At which biaxial strain in the (001) plane does the band gap of AlPbH2O2F3 (P-1) reach 4.506 eV, within 0.007 eV? We answer this with PBE calculations in ABINIT 10.8.3. The choice is limited to -2.4, -1.2, 0, +1.2 and +2.4 %, the only settings at which runs can be made.

At +1.2 %, the first result is 4.542 eV. That is too high, and one run does not show which way to go, so we try +2.4 %. It gives 4.568 eV. From the last two runs, a linear estimate puts the target at about -0.5 %. At 0 %, the nearest available setting, the result is 4.509 eV. That is close enough to 4.506 eV, so we stop.